### On the choice of biaxial strain in the (0001) plane for a specified strain normal to the plane in TiTa2Nb3N6 (P3m1)

Calculations with r2SCAN, carried out in VASP 6.6.1, are used to find the biaxial strain in the (0001) plane at which TiTa2Nb3N6 (P3m1) has a strain normal to the plane of -0.238 %, to within 0.050 %. At settings other than -1.6, -0.8, +0.8 and +1.6 %, no runs could be done.

The first run, at -0.8 %, gives 0.265 %. It is known that a crystal that is stretched in a plane usually gets thinner across it. With the current value too high, the search therefore moves to +0.8 %, where the result is -0.253 %. Since this value satisfies the tolerance, the search terminates after two runs.